The question is which of 11 crystals of space group P3m1 reaches a volume per atom of 20.74 Å³, with a tolerance of 0.40 Å³. Candidates are calculated individually with r2SCAN+D3(BJ) in the unnamed code. Known values of mean atomic mass for all candidates are listed here.

| candidate | mean atomic mass (u) |
|---|---|
| Nb2W2Se7S | 94.86 |
| Cd4Te2SeS | 101.98 |
| Sn4SeS7 | 64.85 |
| ScInS3 | 51.19 |
| PtSnTe4 | 137.36 |
| AsTeI | 109.81 |
| In4Te2SeS | 103.19 |
| Nb2SeS3 | 60.16 |
| SbTeI | 125.42 |
| PTeI | 95.16 |
| Ga3AsP2 | 57.67 |

The choice is guided by earlier results for crystals of space group P3m1: a larger volume per atom is mostly found where the mean atomic mass is higher. The first candidate is Sn4SeS7, with a volume per atom of 23.45 Å³. The result is too high, so the next candidate has a lower mean atomic mass: Ga3AsP2, at 57.67 u. It gives 20.77 Å³. The result matches the target of 20.74 Å³ within the tolerance, so this crystal is the one sought.